The search concerned 11 crystals that contain phosphorus. A shear modulus of 41.6 GPa, with a tolerance of 2.0 GPa, was to be found, and the candidates were calculated one at a time at the PET-OMAD-S level with UPET.

The formation energy of each candidate is known from earlier calculations and is listed below.

\begin{tabular}{lr}
\hline
candidate & formation energy (eV/atom) \\
\hline
LaScP (I4/mmm) & -1.0633 \\
AlGa2In2P5 (Cm) & -0.3429 \\
In3SbP2 (C222\_1) & -0.1330 \\
Zr6PC2N (R3) & -1.0375 \\
V6PN2 (P312) & -0.8129 \\
Ga4SbAsP2 (I-42m) & -0.2747 \\
Ga3In2As4P (R3m) & -0.2536 \\
In2BP3 (I-4m2) & 0.0407 \\
Al6AsP5 (P3m1) & -0.5415 \\
In5As2P2N (R3m) & -0.0387 \\
Al2In3AsPN3 (Pm) & -0.2169 \\
\hline
\end{tabular}

The selection is guided by earlier results for crystals that contain phosphorus, in which a higher formation energy mostly went with a lower shear modulus.

1. For AlGa2In2P5, calculated first, the result was 36.7 GPa.
2. The value falls short of the target. Accordingly, Al6AsP5, whose formation energy is lower at -0.5415 eV/atom, was calculated next and yielded 41.7 GPa.

The target of 41.6 GPa is thus met within the tolerance, and the search is concluded after two runs.